**Finding the pressure that gives YSc2InO6 (R32) a chosen lattice parameter a**

For YSc2InO6 (R32), the question is which pressure gives a lattice parameter a of 5.46 Å within 0.01 Å. It is answered with PBEsol calculations, run in VASP. The choice is limited to 0, 4, 8 and 16 GPa, since these are the only settings at which runs can be made.

The search starts at 8 GPa, with a result of 5.51 Å. It is known that pressure usually shortens the lattice parameters. As the value obtained so far is too high, the search moves to 16 GPa, and the result there is 5.46 Å. This is within the tolerance of the target, so the search ends after two runs.